Using r2SCAN in the unnamed plane-wave code, the c-axis phonon-limited resistivity at 300 K of 13 crystals of space group P4/nmm is calculated one candidate at a time until one lies within 4.0 μΩ cm of 64.1 μΩ cm.

For each candidate, the Drude plasma energy from earlier calculations is given in the table.

```
candidate  Drude plasma energy (eV)
V2Pd                          4.598
TaSiP                         2.613
InCu2                         9.409
TiTaN                         3.679
ScHfAl                        2.805
IrRu                          9.648
ZrTiSi                        3.713
NiPtGe                        3.556
BaMgGa                        3.252
TaSiAs                        2.735
ScHfSb                        3.407
NiRu                          7.094
TiCuMo                        4.604
```

For crystals of space group P4/nmm, earlier results indicate that the c-axis phonon-limited resistivity at 300 K is mostly lower where the Drude plasma energy is higher. The choice of candidates follows this.

The first candidate is ScHfSb, with a c-axis phonon-limited resistivity at 300 K of 113.0 μΩ cm. The result exceeds the target. The next candidate therefore has a higher Drude plasma energy: V2Pd (4.598 eV), which gives 68.2 μΩ cm. Joining the last two results by a straight line gives about 4.707 eV as the Drude plasma energy for the target. TiCuMo, with 4.604 eV, is nearest among those left and gives 20.0 μΩ cm. The search produced no match. Its rule and the results obtained narrow the required Drude plasma energy to between 4.598 eV and 4.604 eV, and no candidate still untested lies in that range. Of the crystals computed, V2Pd gave the closest value, 68.2 μΩ cm.